**Finding a target band gap among crystals that contain selenium**

Among 11 crystals that contain selenium, we look for a band gap of 0.615 eV, within 0.080 eV. Calculations with r2SCAN+D3(BJ)-ATM+SOC in the unnamed code test the candidates one after another.

From earlier calculations, we already have the mean nearest-neighbour distance for each candidate:

```
candidate       structure  mean nearest-neighbour distance (Å)
InSe             P6_3/mmc                                2.644
ZnBeTeSe               P1                                2.361
In4Te2SeS            P3m1                                2.711
Zn3Be3TeSe5            Cm                                2.310
Ga4Te2SeS            P3m1                                2.481
MoSe2            P6_3/mmc                                2.527
InSe            rock salt                                2.915
Al4Te2SeS            P3m1                                2.517
H4SeCN2            Pmc2_1                                1.162
Zn3Be3Te4Se2           P1                                2.376
ZnSe          zinc blende                                2.443
```

Earlier results for crystals that contain selenium show a trend. Those with a larger mean nearest-neighbour distance mostly have a smaller band gap. This guides the choice.

The search begins with Zn3Be3Te4Se2. It gives 2.117 eV.

Too high. We move to a larger mean nearest-neighbour distance and pick InSe (rock salt) (2.915 Å). The result is 0.000 eV.

Draw a straight line through the last two results. It reaches the target near a mean nearest-neighbour distance of 2.758 Å. The closest remaining candidate is In4Te2SeS (2.711 Å), which gives 0.302 eV.

The linear estimate is a mean nearest-neighbour distance of about 2.500 Å. Nearest among the rest is Al4Te2SeS, with 2.517 Å. Its result is 1.142 eV.

Linear estimate: mean nearest-neighbour distance near 2.639 Å. Of the remaining crystals, InSe (P6_3/mmc) is closest (2.644 Å). The calculation gives 0.860 eV.

The search ends here without a match. From the results so far and the rule behind the search, the wanted crystal should have a mean nearest-neighbour distance between 2.644 Å and 2.711 Å. None of the untried candidates falls in that range. The closest result came from InSe (P6_3/mmc), at 0.860 eV.